Which of 12 point defects in crystals that contain selenium has a change in volume per atom of 0.74 %, within 0.10 %? The change in volume per atom is calculated for one candidate at a time with PBE+D3(BJ) in the unnamed plane-wave code.

For each candidate, the distance to the site's neighbours is already known from previous calculations and is listed below.

```
candidate    crystal structure                                              defect  mean distance to neighbours (Å)
BiSbTeSe2                  R3m                          As-doped, cell of 35 atoms                            2.741
WSeS                      P3m1                          Sb-doped, cell of 36 atoms                            2.785
BiSbTe2Se                   P1                          Pb-doped, cell of 30 atoms                            3.085
TaMoSe4                  P-6m2                          Cl-doped, cell of 24 atoms                            2.481
ReWMo2Se8                 Imm2                                             12.5% P                            2.418
ZrSeS                     C2/m                          Br-doped, cell of 36 atoms                            2.815
NbWSe4                   P-6m2                                            6.25% Cl                            2.483
ZrSn2SeS5                 P3m1                          As-doped, cell of 36 atoms                            2.724
BiSbSe3                    R3m  7.69% Cd, −0.5% biaxial strain in the (0001) plane                            2.879
GeSnSe2S2                   Pm                          Al-doped, cell of 24 atoms                            2.520
NbWSeS3                   P3m1                           V-doped, cell of 24 atoms                            2.436
Hf2Sn2Se3S5                 Cm                           P-doped, cell of 24 atoms                            2.561
```

In earlier results for point defects in crystals that contain selenium, the change in volume per atom mostly rises with the distance to the site's neighbours, so that a larger distance to the site's neighbours goes with a larger change in volume per atom. The candidates are chosen accordingly.

The search begins with Cl-doped TaMoSe4, which gives -1.34 %. To bring the value up, the next candidate should have a larger distance to the site's neighbours. The choice is Sb-doped WSeS, at 2.785 Å, which gives 0.75 %. With this result inside the tolerance, the crystal is identified, and the workflow stops after two runs.